A survey of crystals of space group C2/m that contain oxygen in pursuit of a target band gap

Here, 9 crystals of space group C2/m that contain oxygen are candidates for a band gap of 3.8 eV, with a tolerance of 0.2 eV. Their band gaps are calculated singly with LDA, run in Quantum ESPRESSO, until one fits. The table below lists the candidates together with their formation energy, as obtained in earlier calculations.

```
candidate   formation energy (eV/atom)
Co2PdPtO4                        −1.17
VIr3O8                           −1.55
Ir3RuO8                          −1.24
In2Si2O7                         −2.62
MgHgPd2O4                        −0.95
Al2GaCu3O6                       −2.11
Ga2O3                            −2.19
TiRu3O8                          −1.86
MgSiO3                           −3.16
```

Earlier results for crystals of space group C2/m that contain oxygen show that those with a higher formation energy mostly have a smaller band gap, and this guides the choice among the candidates.

Calculated first, TiRu3O8 has a band gap of 0.0 eV. Since the value is too low, the next candidate should have a lower formation energy. MgSiO3, with −3.16 eV/atom, gives 4.7 eV. Linear estimation gives a formation energy of about −2.91 eV/atom for the target. Among the candidates left, In2Si2O7 lies nearest at −2.62 eV/atom, and its result is 3.1 eV. After three runs, the search closes without a match. Taken together with the rule that guided it, the results point to a crystal whose formation energy lies between −3.16 eV/atom and −2.62 eV/atom, yet none of the remaining candidates falls in that range. The nearest result was that of In2Si2O7, at 3.1 eV.